Which of 11 crystals that contain germanium has a shear modulus within 2.00 GPa of 130.75 GPa? Candidates are calculated one by one with SevenNet-0 in SevenNet.

The volume per atom of each candidate is known from earlier calculations and is listed below.

| candidate | structure | volume per atom (Å³) |
|---|---|---|
| ZrHfTiGeO8 | P2 | 12.923 |
| Co3Ni5Si3Ge5 | Pm | 12.859 |
| HfSi2GeO8 | P-1 | 9.517 |
| Co3IrSiGe | Pm | 12.148 |
| Hf3Ge3N8 | Cc | 14.683 |
| Ge4Te3Se | Pm-3m | 26.167 |
| MnNi2Pd3Ge3 | Amm2 | 14.302 |
| SiGe4SnN8 | P1 | 11.921 |
| Si10GeSn | Cm | 21.530 |
| MgZrCdGeO6 | R3 | 11.592 |
| Si3Ge5Sn2 | Imm2 | 24.631 |

The candidates are crystals that contain germanium. For such crystals that contain germanium, earlier results link a larger volume per atom with a lower shear modulus in most cases. The choice relies on this link. The first candidate is MnNi2Pd3Ge3, with a shear modulus of 20.58 GPa. The value falls short of the target, so the search moves to a smaller volume per atom. HfSi2GeO8, at 9.517 Å³, gives 130.87 GPa. This crystal meets the target, which ends the search.